## A screen of films that contain nitrogen for a given electron affinity

The question here is which of the 11 films that contain nitrogen comes to an electron affinity of 4.72 eV, to within 0.10 eV. Calculations are done one candidate at a time, with TPSS in VASP. Geometry relaxation was done separately with r2SCAN, and the resulting structures were used as they stood. The candidates and their band gaps, as obtained in earlier calculations, are as follows:

| candidate | crystal structure | film | band gap (eV) |
|---|---|---|---|
| Hf2N2O(101) | I4/mmm | 11.2 Å | 2.41 |
| CsCSN(100) | Pnma | 8.2 Å | 4.38 |
| Sc5InN6(100) | C2/m | 9.6 Å | 0.67 |
| TaNO(001) | P2_1/c | 10.3 Å | 1.98 |
| CaLiN(010) | Pnma | 3.6 Å | 0.33 |
| AlBN2(11-20) | P3m1 | 5.7 Å | 2.57 |
| ScAlN2(11-20) | P3m1 | 10.0 Å | 2.30 |
| InN(10-10) | wurtzite | 12.3 Å | 0.21 |
| Ge3N4(0001) | P6_3/m | 4.6 Å | 0.60 |
| GaAlN2(100) | Pca2_1 | 13.6 Å | 2.27 |
| H4BrN(110) | P-43m | 14.0 Å | 4.06 |

For films that contain nitrogen, earlier results link a larger band gap to a smaller electron affinity in most cases, so candidates were chosen with this in mind.

1. The search begins with CaLiN(010), whose electron affinity comes out at 1.95 eV.
2. With the result too low, the next choice is InN(10-10), which has a smaller band gap (0.21 eV). The calculation gives 4.78 eV.

That matches 4.72 eV closely enough, so the search stops after two runs.